# Search over strain along [11-20] under uniaxial stress for a target volume per atom in Si4Ge (R3m)

At which strain along [11-20] under uniaxial stress does the volume per atom of Si4Ge (R3m) come to 20.52 Å³, within 0.01 Å³? Calculations with Tersoff in LAMMPS are used to answer this. Runs are possible at -2.25, -1.5, -0.75 and 0 % only, so the answer has to be one of these settings.

The search begins at −0.75 %, with a result of 20.44 Å³. So far the result is too low, and because stretching a crystal usually gives it more volume, the search moves to 0 %. There the calculation gives 20.52 Å³. This is within the tolerance, and the search ends after two runs.